## Biaxial strain in the (0001) plane and the minimum direct gap of Zn2SeS (P3m1)

Sought here is the biaxial strain in the (0001) plane at which Zn2SeS (P3m1) attains a minimum direct gap of 2.35 eV, within 0.01 eV, as calculated with HSE06@PBE in GPAW 26.7.0. All calculations use structures relaxed beforehand with PBEsol. Runs are restricted to 0, +1.5, +3 and +4.5 %, and no intermediate settings can be computed.

The first run, at 0 %, gives 2.57 eV. A value that is too high, from a first run at an extreme setting, leaves settings on one side only. Next in line was +1.5 %, which gave 2.54 eV. Moving further in the same direction, to +3 %, yields 2.50 eV. Since the last step did not go far enough, +4.5 % is tried next, giving 2.35 eV. Since the result falls within the tolerance of the target, the search ends.